This search looked for a crystal among 12 crystals that contain tantalum whose maximum zone-centre phonon frequency without LO shift was 709.3 cm⁻¹ to within 30.0 cm⁻¹. Each candidate was calculated separately with PBE in VASP. For each candidate, volume per atom was available from earlier calculations and is shown here.

| candidate | structure | volume per atom (Å³) |
|---|---|---|
| TaCu2Ru | P4/mmm | 14.0 |
| ScTaAl2O7 | Cmmm | 11.0 |
| TaPbAsO6 | P312 | 14.2 |
| TaCo2Rh | P4/mmm | 13.0 |
| TiTa | Cmmm | 17.7 |
| TaVC | P3m1 | 12.5 |
| TaV | Cmmm | 16.1 |
| Ta2Zn2O7 | Fd-3m | 12.4 |
| ScTaSi2O8 | I-4m2 | 10.6 |
| TaSn2BiO6 | R-3 | 15.3 |
| ZrTaSi2 | R-3m | 18.3 |
| KLiTa2O6 | R3m | 12.9 |

Among crystals that contain tantalum, a larger volume per atom had mostly gone with a lower maximum zone-centre phonon frequency without LO shift in earlier results, and the choice was guided by this.

For the first candidate, ScTaSi2O8, the calculated maximum zone-centre phonon frequency without LO shift was 1005.4 cm⁻¹. To bring the value down toward the target, KLiTa2O6 was taken next for its larger volume per atom of 12.9 Å³. The result was 919.6 cm⁻¹. The result was above the target, so the next candidate had a larger volume per atom. This was TaPbAsO6 (14.2 Å³), which gave 725.5 cm⁻¹. With a result within the tolerance around the target of 709.3 cm⁻¹, this crystal was taken as the match after three runs.